Using SevenNet-l3i5 in SevenNet, the transverse speed of sound was computed candidate by candidate to find, among 12 crystals of space group C2/m, one at 3.168 km/s within 0.070 km/s. For each candidate, the volume per atom had been obtained in earlier calculations. These values are shown below.

```
candidate   volume per atom (Å³)
HfWMo2N4                    10.7
CoNi2Rh                     11.7
Ga3WMo2O12                  11.1
Lu2Sn2O7                    15.8
La2YAg3O6                   18.9
Y6AlN7                      14.1
ZrHfO4                      14.5
Na2ZnGeO4                   10.9
TaW3Si6Ge2                  14.4
NaCuO2                      12.1
La2TeSO2                    21.6
ZrHfTi2N4                   10.8
```

Earlier results for crystals of space group C2/m showed that those with a larger volume per atom mostly had a lower transverse speed of sound. This trend guided the choice of candidates.

The calculation for Lu2Sn2O7, the first candidate, yielded 2.326 km/s.

Since the value fell short of the target, the next candidate was chosen with a smaller volume per atom. The calculation for Ga3WMo2O12 (11.1 Å³) yielded 3.432 km/s.

From a straight line through the two latest results, the target was expected near a volume per atom of 12.2 Å³. We therefore calculated NaCuO2, with 12.1 Å³, and obtained 2.620 km/s.

A linear estimate based on the last two results gave a volume per atom of about 11.4 Å³. The candidate CoNi2Rh, with 11.7 Å³, was closest and resulted in 3.153 km/s.

This crystal was accordingly the one sought, and no further candidates were examined after four runs.